This study searches among 11 crystals of the NiAs type for one with a minimum optical phonon frequency of 171.69 cm⁻¹, to within 5.00 cm⁻¹, calculating candidates one by one with PBEsol in VASP. Previous calculations supply the mean nearest-neighbour distance of all candidates, as shown in the table below.

| candidate | mean nearest-neighbour distance (Å) |
|---|---|
| LaP | 3.02 |
| NbS | 2.50 |
| CoS | 2.28 |
| GaAs | 2.66 |
| AlAs | 2.62 |
| NbSe | 2.62 |
| TiN | 2.13 |
| CoRh | 2.57 |
| AlP | 2.51 |
| FeP | 2.26 |
| InAs | 2.84 |

The search is guided by a trend seen in earlier results for crystals of the NiAs type, where a larger mean nearest-neighbour distance mostly comes with a lower minimum optical phonon frequency.

The first candidate is GaAs, and its minimum optical phonon frequency comes out as 90.83 cm⁻¹. The value is below the target. The next candidate therefore has a smaller mean nearest-neighbour distance: CoS, at 2.28 Å, gives 92.51 cm⁻¹. Since the last result is too low, TiN is chosen next for its smaller mean nearest-neighbour distance of 2.13 Å. The calculation gives 247.54 cm⁻¹. Joining the last two results with a straight line points to a mean nearest-neighbour distance of about 2.20 Å. Among those still untried, FeP (2.26 Å) is nearest, and its result is 153.87 cm⁻¹. After four runs, the search ends without a match. The results so far, taken together with the rule that guided the search, indicate that the wanted crystal should have a mean nearest-neighbour distance between 2.13 Å and 2.26 Å. None of the untried candidates falls in that range, however. The closest result was that of FeP, at 153.87 cm⁻¹.